Finding the biaxial strain in the (100) plane that gives TiNi3Ru3W (Pmm2) a chosen mean nearest-neighbour distance

Using VASP 6.6.1 with PBE, we search for the biaxial strain in the (100) plane at which TiNi3Ru3W (Pmm2) reaches a mean nearest-neighbour distance of 2.6112 Å, within 0.0006 Å. Calculations are available only at the following settings: 0, +1.5, +3 and +4.5 %.

The search begins at 0 %, where the result is 2.6179 Å. Since the first run already sat at one end of the range of settings and its value was too high, the remaining candidates all lie on one side of it. Of these, +3 % comes next, and it gives 2.6109 Å. This lies close enough to the target, and we stop here.